# A target elastic constant C33 among crystals of space group R-3 that contain oxygen

The runs below search 13 crystals of space group R-3 that contain oxygen for one with an elastic constant C33 of 253.79 GPa, within 8.00 GPa. Candidates are taken in turn, and each is calculated with PBE in VASP.

Earlier calculations give the volume per atom of each candidate, and these values are listed in the following table.

```
candidate,volume per atom (Å³)
ZnSiO3,9.347
ZnGeO3,10.348
Y2ScAlO6,11.643
GaIn3O6,12.972
TaSn2BiO6,15.265
Li2NbSbO6,10.792
W3MoO12,14.049
Li2WGeO6,9.827
ZnSnO3,11.935
MgTiB2O6,9.381
Zr8O13,14.669
Cs2SnH6O6,13.613
Ba2LaSbO6,16.483
```

In earlier results for crystals of space group R-3 that contain oxygen, a lower elastic constant C33 mostly appears together with a larger volume per atom, and the search used this relation to decide which candidates to calculate. The search starts with Ba2LaSbO6, whose elastic constant C33 comes out at 172.44 GPa. The result is too low. A crystal with a smaller volume per atom is chosen next, namely W3MoO12, with 14.049 Å³, and the calculation gives 261.58 GPa. This crystal is therefore the one the search was looking for, found after two runs.